At which pressure does the lattice parameter a of TiAlIrRu (P4mm) reach 2.991 Å, within 0.002 Å? We answer this with LDA calculations in Quantum ESPRESSO. Runs can be performed at 0, 3, 6 and 9 GPa, but not at any intermediate setting.

At 0 GPa, the first result is 3.015 Å. Because pressure usually shortens the lattice parameters, a value that is too high points toward 3 GPa. That run gives 3.002 Å. By a linear estimate the target lies near 5.5 GPa. The nearest setting we can use is 6 GPa, which gives 2.990 Å. This is within the tolerance, so the search ends here after three runs.

For reference, all of these runs are collected below in the order they were carried out.

| pressure (GPa) | a (Å) |
|---|---|
| 0 | 3.015 |
| 3 | 3.002 |
| 6 | 2.990 |